### A target estimated Vickers hardness among crystals of space group Pm

Among 12 crystals of space group Pm, one with an estimated Vickers hardness of 7.93 GPa is sought, within 0.20 GPa. The candidates are calculated one by one with MACE-MPA-0 in MACE 0.3.16. The table below lists the mean nearest-neighbour distance of each candidate. These values come from earlier calculations.

\begin{tabular}{lr}
\hline
candidate & mean nearest-neighbour distance (Å) \\
\hline
Ga2B2Sb3As & 2.2947 \\
Si3Sn3N8 & 1.8226 \\
In3SbAsP & 2.6604 \\
Si14GeC & 2.2659 \\
Al2GaInP2N2 & 2.0861 \\
AlGaIn4Sb6 & 2.7594 \\
AlB3Sb2As2 & 2.2234 \\
GeSn2N4 & 1.9458 \\
Si2SnN4 & 1.7797 \\
Al2In2SbAs2P & 2.4999 \\
AlGa2InSb4 & 2.6998 \\
Si2GeSn3N8 & 1.8506 \\
\hline
\end{tabular}

Among crystals of space group Pm, a larger mean nearest-neighbour distance usually goes with a lower estimated Vickers hardness. The search uses this to pick the next candidate.

For AlGa2InSb4, the first candidate, the estimated Vickers hardness is 3.51 GPa. The result is below the target. The next candidate should have a smaller mean nearest-neighbour distance. That is GeSn2N4, at 1.9458 Å, which gives 5.43 GPa. The last result is too low. A smaller mean nearest-neighbour distance should help, so Si2SnN4 (1.7797 Å) is calculated. It gives 9.99 GPa. By a straight line through the last two results, the target lies near a mean nearest-neighbour distance of 1.8547 Å. The next candidate is Si2GeSn3N8, with 1.8506 Å. It gives 7.33 GPa. A linear estimate from the last two results points to a mean nearest-neighbour distance near 1.8346 Å. The closest remaining candidate is Si3Sn3N8 (1.8226 Å). Its result is 7.86 GPa. This crystal meets the target. No further candidates were checked.